### Minimum direct gap screening of crystals of space group P3m1

We search 12 crystals of space group P3m1 for a minimum direct gap of 1.7 eV within 0.1 eV, running revPBE in GPAW on one candidate after another.

We have the mean atomic mass for all candidates in advance, as listed here.

| candidate | mean atomic mass (u) |
|---|---|
| CaBe2CS | 20 |
| LaYO3 | 55 |
| Ga5InAsP5 | 58 |
| Al2InP3 | 44 |
| Ga3As2P | 65 |
| ScAl2GaN4 | 28 |
| GaBP2 | 36 |
| ScInN2 | 47 |
| Al2SbAs | 63 |
| Pb2TeSe | 155 |
| Ga3AlAs4 | 67 |
| Cd2TeSe | 108 |

Among crystals of space group P3m1, those with a higher mean atomic mass mostly have a smaller minimum direct gap, according to earlier results. We use this to choose the next candidate.

1. We start with Ga3As2P, which gives 0.4 eV.
2. That is too low, so the next candidate has a lower mean atomic mass: ScAl2GaN4, at 28 u. It gives 2.9 eV.
3. A linear estimate places the target at about 46 u in mean atomic mass, so we run ScInN2, whose mean atomic mass of 47 u is nearest. The result is 1.4 eV.
4. The straight line through the two latest results hits the target near a mean atomic mass of 43 u. Al2InP3, at 44 u, is the nearest remaining choice and returns 1.7 eV.

That result matches the target within the tolerance, and this crystal is the one the search looks for.